We ask at which biaxial strain in the (10-10) plane the Fermi velocity of CoCu (WC type) reaches 3.213 ×10⁵ m/s, within 0.010 ×10⁵ m/s. We answer this with PBE calculations in VASP. Calculations are available only at -1.6, -0.8, 0, +0.8 and +1.6 %.

The first run, at -0.8 %, gives 3.232 ×10⁵ m/s. This is above the target. We probe a second setting, +0.8 %, to find the trend. The result is 3.304 ×10⁵ m/s.

The step moved the value away from the target. A run at -1.6 %, on the opposite side, returns 3.180 ×10⁵ m/s. Settings -1.6 % and -0.8 % are adjacent, and their results enclose the target of 3.213 ×10⁵ m/s. Neither is within the tolerance. The search therefore ends without a match. The nearest result is 3.232 ×10⁵ m/s, obtained with -0.8 %. Interpolation suggests about -1.09 %.